This workflow looks for the thickness of a film with (100) faces that brings the minimum direct gap of Zn2AgBO4 (I-42m) to 2.166 eV, with a tolerance of 0.009 eV. The calculations use HSE06 in VASP. Before these calculations, the structures had been relaxed with a different method, r2SCAN. Only the settings 4.7, 7.1, 9.5 and 11.8 Å can be computed.

Starting at 4.7 Å, the calculation returns 2.557 eV.

With the first run at the edge of the available settings already too high, the search can only continue in one direction. It proceeds to 7.1 Å, where the result is 2.164 eV.

With this result inside the tolerance, the workflow stops, having used two runs in total.